Finding a crystal with a set transverse speed of sound among crystals of three elements

The task is to pick out, from 14 crystals of three elements, a crystal whose transverse speed of sound is 3.9 km/s within 0.1 km/s. Candidates are run one after another with PET-MAD-S 1.6 in UPET 0.3.1. Earlier calculations already give the volume per atom of every candidate. Listed below.

```json
[
  {"candidate": "Li2AlAg", "structure": "F-43m", "volume per atom (Å³)": 15.5},
  {"candidate": "TaWGe", "structure": "P3m1", "volume per atom (Å³)": 17.0},
  {"candidate": "Al3AsP2", "structure": "P3m1", "volume per atom (Å³)": 21.3},
  {"candidate": "WMo2N3", "structure": "C2/m", "volume per atom (Å³)": 10.0},
  {"candidate": "Ti2AlAg", "structure": "P3m1", "volume per atom (Å³)": 16.9},
  {"candidate": "Sc5InN6", "structure": "C2/m", "volume per atom (Å³)": 11.5},
  {"candidate": "MoTeSe", "structure": "Pmn2_1", "volume per atom (Å³)": 21.7},
  {"candidate": "Al3In4P7", "structure": "R3m", "volume per atom (Å³)": 23.4},
  {"candidate": "HfTa3C4", "structure": "P4/mmm", "volume per atom (Å³)": 11.4},
  {"candidate": "Al2SbAs", "structure": "R3m", "volume per atom (Å³)": 26.2},
  {"candidate": "BaSrGe6", "structure": "Fm-3m", "volume per atom (Å³)": 23.4},
  {"candidate": "YSc5N6", "structure": "Cmmm", "volume per atom (Å³)": 11.9},
  {"candidate": "Ag3SCl", "structure": "R3", "volume per atom (Å³)": 21.9},
  {"candidate": "NaMgF3", "structure": "Cmcm", "volume per atom (Å³)": 10.9}
]
```

Past results for crystals of three elements: where the volume per atom is larger, the transverse speed of sound is mostly lower. Choosing candidates on that basis.

First candidate: TaWGe, transverse speed of sound 2.2 km/s. Going to a smaller volume per atom because the value is too low: WMo2N3, volume per atom 10.0 Å³, result 3.9 km/s. Match found: this is the crystal that was looked for. Search closed.